### Finding the biaxial strain in the (110) plane that gives Ga2Pt (antifluorite) a wanted density

We want the density of Ga2Pt (antifluorite) to come to 10.615 g/cm³, within 0.010 g/cm³, by changing the biaxial strain in the (110) plane. Calculations with PET-MAD-S 1.6 in UPET 0.3.1 show when it does. The choice is limited to -3, -2, -1 and 0 %, the only settings at which runs can be made.

The first run, at 0 %, gives 10.560 g/cm³.

The current value is too low. Since stretching a crystal usually lowers its density, we choose −2 %, and the result is 10.695 g/cm³.

A linear estimate from the last two runs points to about −0.8 %, so we run at −1 %, the closest setting, and get 10.610 g/cm³.

That is close enough to 10.615 g/cm³, so we stop.